Among 10 crystals that contain selenium, find one with a density of 5.216 g/cm³ (tolerance 0.100 g/cm³). Calculations: SevenNet-l3i5+D3(BJ) in SevenNet 0.13.0, one candidate per run. The mean atomic mass is already known for each candidate:

```
candidate           mean atomic mass (u)
NaAsSe2 (R-3m)                     63.96
W3MoSe2S6 (Cm)                     83.15
Ga2SeS (P6_3mc)                    62.62
Zn4CdSe4S (Imm2)                   72.19
Zr2HfSe6 (C2/m)                    92.75
NaLiTa2Se6 (R32)                   86.57
Mo2TeSe3 (P3m1)                    92.74
HfSnSeS3 (P3m1)                    78.73
Ga2TeSe (P-6m2)                    86.50
CdAu2GeSe4 (I-42m)                111.86
```

Going by past results for crystals that contain selenium, those with a higher mean atomic mass mostly show a higher density, and the candidate is chosen accordingly. First up: W3MoSe2S6, giving 7.754 g/cm³. Too high. A lower mean atomic mass should help, so Ga2SeS (62.62 u) comes next and yields 4.504 g/cm³. Joining the last two results by a straight line, the target falls at a mean atomic mass of about 67.12 u. Next is NaAsSe2, at 63.96 u: 4.678 g/cm³. Too low. A higher mean atomic mass should help, so the next candidate is Zn4CdSe4S, with a mean atomic mass of 72.19 u. It gives 5.175 g/cm³. So this one matches 5.216 g/cm³, and the search ends here.